### CdZnS2 (P3m1): adjusting strain along [11-20] under uniaxial stress to reach a required volume per atom

We seek the strain along [11-20] under uniaxial stress for which the calculated volume per atom of CdZnS2 (P3m1) equals 23.352 Å³ within 0.010 Å³. All runs use PW91 in SIESTA. Runs can be carried out at 0, +1, +2 and +3 %, and at no other setting.

A first calculation at 0 % gives 23.280 Å³. Result so far: too low. Physical basis for the next step: stretching a crystal usually gives it more volume. Next setting: +2 %, giving 23.414 Å³. From a linear estimate based on the last two runs, the target should be reached at roughly +1.1 %. The nearest available setting is +1 %, so the next run is made there. It gives 23.348 Å³. The target is reached within the tolerance after three runs, and the search ends here.